Target for PbBr2 (single layer): a mean nearest-neighbour distance of 3.0846 Å, within 0.0070 Å. I vary the share of Br replaced by Cl and calculate each setting with PET-OMat-S in UPET. I can only run the calculations at 0, 33.3, 50, 83.3 and 100 %.

I start at 100 %, which gives 2.9424 Å.

With the first run at an end of the range and its value too low, only settings on one side remain. I tried 83.3 % and got 2.9552 Å.

Right direction, too small a step. Next run at 50 %: 2.9840 Å.

Still short of the target in the same direction, so next is 33.3 %. Result: 2.9993 Å.

The step went the right way but fell short. At 0 %, further on, I get 3.0815 Å.

That is within the tolerance, so I stop here after five runs.